# Finding the strain along [11-20] under uniaxial stress at which PSe (P-3m1) reaches a target mean nearest-neighbour distance

Calculations with PET-OMat-S+D3(BJ) in UPET are used to determine the strain along [11-20] under uniaxial stress at which the mean nearest-neighbour distance of PSe (P-3m1) equals 2.4971 Å, within a tolerance of 0.0010 Å. Calculations can be carried out only at the following settings: 0, +0.75, +1.5 and +2.25 %.

The run at 0 % serves as a starting point and gives 2.5105 Å. An initial value above the target, obtained at the limit of the range, left settings on only one side to try. Next was +0.75 %: 2.5028 Å. According to a straight line through the last two points, the target lies at roughly +1.31 %. At +1.5 %, the nearest available setting, the value is 2.4968 Å. Since this is within the tolerance, the search is complete.